## Which biaxial strain in the (001) plane gives TiAlNi4 (F-43m) the mean nearest-neighbour distance we want

You want to know what biaxial strain in the (001) plane brings the mean nearest-neighbour distance of TiAlNi4 (F-43m) to 2.47 Å, give or take 0.01 Å. I find out with MEAM in LAMMPS. Keep in mind that the setup allows -2.4, -1.6, -0.8 and 0 % and nothing else.

The first run, at 0 %, gives 2.49 Å.

At this point the result is too high, and stretching a crystal usually moves its atoms apart. That points to -1.6 %, and the run there gives 2.45 Å.

The linear estimate from the last two runs puts the target at about -0.80 %. At -0.8 %, the closest setting I can use, the value is 2.47 Å.

It falls within the tolerance, which ends the search after three runs.